At what share of Hg replaced by Cd does HgS (zinc blende) have a density of 6.90 g/cm³, within 0.10 g/cm³? This is determined by calculation, using PBEsol in VASP. Only the settings 0, 25, 50, 75 and 100 % are available for calculation.

The first run, at 50 %, gives 6.22 g/cm³. The result falls short of the target, but one run cannot show the trend. A second run at 25 % gives 6.90 g/cm³. That lies within tolerance, and no further runs are needed.